A work function of 3.755 eV, to within 0.040 eV, is the aim of a search among 9 films with (100) faces that contain gold. Candidates are calculated one at a time with r2SCAN in VASP.

Values of the mean nearest-neighbour distance, obtained in earlier calculations, are given for each candidate in the following table.

```
candidate        crystal structure    film  mean nearest-neighbour distance (Å)
TlAuSe2(100)                 I-4m2   9.2 Å                                2.646
AgAu3Pd2(100)                 C2/m   6.9 Å                                2.820
Zr5HfAgAu2(100)               Fmm2   9.2 Å                                2.877
GaAu(100)                     Pnma   9.1 Å                                2.577
Au4IN(100)                   I-4m2  10.8 Å                                2.193
CuAgAu2Sn2(100)               Immm   6.0 Å                                2.703
BaAu2Sn2(100)               P4/nmm   7.1 Å                                2.925
K2Au3(100)                    Immm   7.3 Å                                2.964
SrAuSi3(100)                  I4mm   6.6 Å                                2.646
```

Earlier results for films with (100) faces that contain gold indicate that a larger mean nearest-neighbour distance mostly comes with a smaller work function, and the candidates are chosen with this in mind.

A work function of 4.723 eV is obtained for the first candidate, TlAuSe2(100). The result exceeds the target, and a candidate with a larger mean nearest-neighbour distance is therefore chosen, namely BaAu2Sn2(100) (2.925 Å). It yields 3.753 eV. This crystal matches the target of 3.755 eV, and the search is stopped.